# On the biaxial strain in the (010) plane required for a given minimum direct gap of Na5LiS6 (Amm2)

At what biaxial strain in the (010) plane does the minimum direct gap of Na5LiS6 (Amm2) reach 1.62 eV, to within 0.01 eV? This question is addressed here by calculations with PBE in VASP. The geometries were not optimised in this step, having previously been relaxed with PBEsol. The set of settings at which calculations were possible is limited to 0, +0.8, +1.6 and +2.4 %.

The starting point is 0 %, for which the calculation returns 1.72 eV. A value that is too high at an extreme setting leaves only one direction open. Accordingly, +0.8 % was examined next, and it gave 1.67 eV. Drawing a straight line through the two most recent results suggests about +1.60 %. The run is therefore made at +1.6 %, the nearest available setting, and yields 1.62 eV. This value meets the target of 1.62 eV within the tolerance, so no further runs are required.